**How the strain along [010] under uniaxial stress sets the mean nearest-neighbour distance of ZrHfN (Cmmm)**

Suppose we need the mean nearest-neighbour distance of ZrHfN (Cmmm) to be 2.2330 Å, to within 0.0005 Å. At which strain along [010] under uniaxial stress does that happen? Calculations with vdW-DF-cx in SIESTA 5.4.2 can tell us. Before you choose, check which settings are available. The calculations exist only for -2, -1, 0, +1 and +2 %.

Our first try is at 0 %, and it gives 2.2321 Å.

So far the value is too low. Since stretching a crystal usually moves its atoms apart, the next setting should lie on the side this points to, so we try +1 %. It gives 2.2345 Å. Here no available setting hits the target. Between 0 % and +1 %, two neighbours, the results fall on either side of 2.2330 Å, and both miss the tolerance. The nearest result comes from 0 %: 2.2321 Å. A straight-line estimate puts the target at about +0.4 %.